This search went through 14 crystals that contain aluminium to find one with a minimum direct gap of 9.4 eV, within 0.2 eV, with the minimum direct gap obtained for each candidate in turn from TASK calculations in VASP 6.6.1. The calculations started from crystal structures that had been relaxed with r2SCAN.

For all candidates, the mean atomic mass was available in advance, as listed in the following table.

| candidate | structure | mean atomic mass (u) |
|---|---|---|
| AlIn2AsP2 | P3m1 | 65.6 |
| Al3BAsP3 | Pmm2 | 32.4 |
| LiAlS2 | I-42d | 24.5 |
| LiAlO2 | R-3m | 16.5 |
| AlGa2In2Sb5 | I-4m2 | 100.5 |
| Al6AsN5 | P31m | 25.6 |
| Ba2TaAlO6 | Fm-3m | 57.9 |
| Al3InAsP3 | Pmm2 | 45.5 |
| Al2InAsP2 | Cm | 50.9 |
| La2AlGaO6 | R-3 | 47.1 |
| BaHfAl2O6 | P4/mmm | 46.6 |
| NaAlS2 | I-42d | 28.5 |
| Al7As3P4 | R3m | 38.4 |
| AlGa2InAs4 | P3m1 | 72.6 |

The choice of the next candidate followed earlier results for crystals that contain aluminium, in which a higher mean atomic mass was mostly accompanied by a smaller minimum direct gap.

We started with NaAlS2, which gave 5.8 eV.

Since the value was too low, the next candidate had a lower mean atomic mass. This was LiAlS2, with a mean atomic mass of 24.5 u, and it gave 5.1 eV.

LiAlS2 did not follow the rule of thumb, and its result ended further from the target. The mean atomic mass therefore did not fully decide the outcome, and we carried on. With the result too low, we chose LiAlO2, whose mean atomic mass of 16.5 u was lower. Its calculation gave 9.4 eV.

With this result close enough to 9.4 eV, the search among the crystals was complete.